Target: a volume per atom of 33.6 Å³ for K5AuAs2 (P6_3/mmc), within 0.1 Å³. Setting: share of As replaced by P. Method: PBEsol in VASP. The available settings are limited to 0, 25, 50, 75 and 100 %.

The first run, at 25 %, gives 33.1 Å³. This is too low, and the right direction is not yet known. At 0 %, the second run gives 33.6 Å³. That is within tolerance of the target, so the search stops here after two runs.